We want to find the pressure at which the mean nearest-neighbour distance of ZrHfGe2O8 (I-4) comes to 1.8477 Å, to within 0.0009 Å, using PBE calculations in VASP. The setup allows runs at 0, 2.5, 5 and 10 GPa only, and nothing in between.

Our first calculation was done at 0 GPa. It gives 1.8530 Å. Our current value was too high. Physics helps here: pressure usually brings the atoms closer together. That fixes the side of the next setting, 2.5 GPa, and the run there gave 1.8482 Å. This result is inside the tolerance, so the search is complete.